## Selecting among films that contain sulfur by their ionisation energy

The question addressed here is which of 15 films that contain sulfur reaches an ionisation energy of 6.414 eV, allowing a deviation of 0.080 eV. Candidates were calculated singly with LDA in SIESTA.

The following table lists the band gap of each candidate, taken from earlier calculations.

```
candidate       crystal structure                   film  band gap (eV)
Ge2TeS(11-20)                 R3m                  6.0 Å           0.61
CaMgS2(10-10)                R-3m                  4.5 Å           2.33
Zn2SeS(11-20)                P3m1                  3.9 Å           3.28
CaPbTeS(11-20)                  –  9 Å, S at the surface           1.45
MgCdS2(11-20)                P3m1                  4.0 Å           3.11
Hg3TeS2(110)                    –  7 Å, S at the surface           0.49
Cd2TeS(110)                     –  9 Å, S at the surface           1.08
Li2S(11-20)              P6_3/mmc                  3.9 Å           3.02
HfSO(001)                   P2_13                  5.6 Å           2.50
NaAlSeS(11-20)                R3m                 16.2 Å           1.84
CdHgSeS(11-20)               P3m1                  4.2 Å           2.08
MgCdTeS(11-20)                R3m                  6.5 Å           1.99
Pb2SeS(110)                P4/mmm                  6.0 Å           1.39
MgZn2S3(010)                   Cc                 11.5 Å           2.87
MgSnCS(11-20)                 R3m                  5.7 Å           0.19
```

Earlier results for films that contain sulfur show that those with a larger band gap mostly have a higher ionisation energy. This tendency guides the choice of the next candidate. For Hg3TeS2(110), the first candidate, the calculated ionisation energy is 5.660 eV. The next candidate is CaPbTeS(11-20), selected for its larger band gap of 1.45 eV, since the previous value was too low. Its result is 4.663 eV. Contrary to the rule of thumb, the result for CaPbTeS(11-20) moved away from the target, so the band gap is evidently not the only factor. The search continues. As the result falls short of the target, the search moves to a larger band gap. The next candidate, Zn2SeS(11-20) (3.28 eV), yields 6.462 eV. The search ends with Zn2SeS(11-20), whose value of 6.462 eV meets the target. In total, three runs were needed.